For Li3Ag2F5 (Immm), the biaxial strain in the (001) plane is sought at which a strain normal to the plane of -1.123 % is obtained, with a tolerance of 0.100 %. All runs were carried out with PET-MAD-S 1.6 in UPET. Runs can be carried out at -1.6, -0.8, +0.8 and +1.6 % and at no other settings.

At -0.8 %, a value of 0.528 % is obtained.

The last value was found to be too high. This points to the side of +1.6 %, because a crystal that is stretched in a plane usually gets thinner across it, and a value of -1.171 % was obtained with that setting. This is within the tolerance of the target, -1.123 %, and the search was ended after two runs.